The strain along [110] under uniaxial stress needed for a given band gap of ZnPbO2 (P4mm)

To find the strain along [110] under uniaxial stress at which ZnPbO2 (P4mm) has a band gap of 2.28 eV within 0.01 eV, runs at several settings are calculated with mBJ in VASP. All structures used here had previously been relaxed with rev-vdW-DF2. Calculations are available only at -1.2, 0, +1.2 and +2.4 %.

Starting at 0 %, the result is 2.35 eV.

Too high so far. A second run at +2.4 % is needed to see which way to go, and it gives 2.51 eV.

The last two runs, joined by a straight line, point to about -1.1 %. The nearest setting on offer is -1.2 %. It gives 2.28 eV.

The result is within the tolerance, and with that the search is complete after three runs.

Each of the runs described so far appears in the table below, in the order in which it was carried out.

```
strain (%),band gap (eV)
0,2.35
2.4,2.51
-1.2,2.28
```